**Pressure needed for the target lattice thermal conductivity at 300 K of LaAlO3 (R-3c)**

Using PET-MAD-S 1.6 in UPET 0.3.1, we search for the pressure at which the lattice thermal conductivity at 300 K of LaAlO3 (R-3c) equals 12.7 W/(m K) within 0.2 W/(m K). Calculations can be run at 0, 2, 4 and 8 GPa and at no other settings.

The first run, at 0 GPa, gives 10.6 W/(m K).

Since the first run, at an extreme setting, came out too low, settings on only one side are left. Next: 4 GPa, giving 12.7 W/(m K).

This is within tolerance of the target, so the search ends.